Adjusting the thickness of a film with (001) faces to reach a set net spin moment per atom in FeCo2 (Cmcm)

The aim was to find the thickness of a film with (001) faces for which FeCo2 (Cmcm) has a net spin moment per atom of 1.92 μB, to a tolerance of 0.01 μB. Calculations were carried out with PBEsol in the unnamed plane-wave code. Runs are available at 4.1, 6.1, 8.1 and 10.2 Å and at no other settings.

The search started at 4.1 Å, where the value obtained was 2.00 μB. An extreme setting was used for the first run, and its value exceeded the target. The remaining candidates therefore all lay to one side of it. Moving to 8.1 Å gave 1.94 μB. The value moved towards the target without reaching it. A further calculation at 10.2 Å returned 1.91 μB. The result is within the tolerance, and no further runs were needed. In total the search took three runs.

The table below lists all runs described above in the order in which they were carried out.

| thickness (Å) | net moment per atom (μB) |
|---|---|
| 4.1 | 2.00 |
| 8.1 | 1.94 |
| 10.2 | 1.91 |